At what biaxial strain in the (0001) plane does the volume per atom of Zn2SeS (P3m1) come to 22.086 Å³, within a tolerance of 0.030 Å³? This is settled by calculations at the PBE level in the unnamed plane-wave code. Calculations are, however, available only at -0.5, 0, +0.5 and +1 %, so the answer must be drawn from these settings alone.

The calculation at 0 % returns 21.842 Å³. It is known that stretching a crystal usually gives it more volume. As the result obtained so far is too low, the search moves accordingly to +0.5 %, where the value is 21.999 Å³. Drawing a straight line through the two most recent results, one expects the target at roughly +0.78 %. At +1 %, the nearest available setting, the value is 22.157 Å³. The search ends without success. Settings +0.5 % and +1 % are adjacent and bracket the target of 22.086 Å³, yet both results fall outside the tolerance. Of these, +1 % comes closest, giving 22.157 Å³, and a straight line between the two results would meet the target at roughly +0.78 %.